Control of density in BaSrIrO4 (I4mm) by biaxial strain in the (001) plane

At what biaxial strain in the (001) plane does the density of BaSrIrO4 (I4mm) reach 8.008 g/cm³, within 0.020 g/cm³? Calculations with PBEsol in VASP are used to answer this. The available settings are limited to -3, -2, -1 and 0 %.

The search begins at 0 %, with a result of 7.897 g/cm³. It is known that stretching a crystal usually lowers its density. With the value so far too low, the search moves to -1 %, which yields 8.012 g/cm³. The result lies within the tolerance, so the search stops here. By interpolation, the setting for exactly 8.008 g/cm³ is about -0.97 %.